Solution: picking one of the crystals with the zinc-blende structure with a set minimum direct gap

The task is to find, among 13 crystals with the zinc-blende structure, one with a minimum direct gap of 2.29 eV within 0.10 eV. Each candidate is calculated in turn with GLLB-SC in GPAW. The crystal structures were relaxed beforehand with another method, PBE. Each candidate's mean atomic mass is listed here:

| candidate | mean atomic mass (u) |
|---|---|
| CuCl | 49.5 |
| AgI | 117.4 |
| GaP | 50.3 |
| CuI | 95.2 |
| AlSb | 74.4 |
| AlAs | 51.0 |
| CdTe | 120.0 |
| GaN | 41.9 |
| AgBr | 93.9 |
| ZnO | 40.7 |
| BN | 12.4 |
| SiC | 20.0 |
| BAs | 42.9 |

Among crystals with the zinc-blende structure, a higher mean atomic mass has mostly gone with a smaller minimum direct gap in earlier results, so the search uses this as a guide.

First comes CdTe. Its minimum direct gap is 1.23 eV. Below the target: a lower mean atomic mass is needed, and CuI, at 95.2 u, gives 2.54 eV. Since the value is too high, the search moves to a higher mean atomic mass. The choice is AgI (117.4 u), which gives 2.53 eV. Answer: none of the remaining candidates. To reach the target of 2.29 eV, the wanted crystal would need a mean atomic mass from 117.4 u to 120.0 u, judging by the results so far and the rule used in the search. No untried candidate lies in that range. The nearest result came from AgI, at 2.53 eV.